Finding the uniaxial strain along z that gives GaAs (zinc blende) a chosen pressure

The task is to find the uniaxial strain along z at which GaAs (zinc blende) has a pressure of 1.07 GPa. A result within 0.10 GPa counts. We use r2SCAN in the unnamed plane-wave code. Our choice is limited to -3, -2.5, -1.5, -1 and -0.5 %. Any other setting is outside what we can compute.

Our starting point is -2.5 %. There the value is 1.93 GPa.

So far the value is too high. Since stretching a crystal lowers the pressure in it, the search moves to -1 %. That run gives 0.75 GPa.

A linear estimate from the last two runs puts the target near -1.41 %. We take the closest setting we have, -1.5 %. The result is 1.13 GPa.

The result lies within the tolerance. The search is over after three runs.